At which biaxial strain in the (001) plane does the band gap of MgZnSe2 (P-4m2) reach 3.426 eV, within 0.010 eV? We answer this with DD-RSH-CAM calculations in VASP. Structures come from an earlier relaxation with r2SCAN. Runs are restricted to 0, +0.75, +1.5 and +2.25 %, and no other settings can be requested.

A first run at +2.25 % yields 3.224 eV. Since the first run already sat at the end of the range and fell short of the target, only settings on one side are left. Next is +0.75 %: 3.362 eV. A straight line through the last two runs reaches the target at about +0.05 %. The nearest available setting is 0 %, which gives 3.430 eV. That is close enough to the target of 3.426 eV, and no further runs are needed.